We ask what strain along [0001] under uniaxial stress brings the uniaxial stress of BaTiO3 (R3m) to -4.861 GPa, allowing a deviation of 0.400 GPa. The answer is sought through calculations with MACE-MPA-0 in MACE. Runs are possible at no settings other than -2, -1, +1 and +2 %, so the question can be answered only to within the spacing of this set.

We begin at +1 %, where the calculation gives 1.945 GPa. It is known that more stretching needs more tensile stress. With the current value too high, this fixes the side on which the search must continue, and the run with -1 % returned -2.183 GPa.

Taking the last two results as lying on a straight line gives an estimate of about -2.3 % for the target. The closest setting available is -2 %, where the calculation gives -4.595 GPa. That is close enough to -4.861 GPa, so no further run is needed.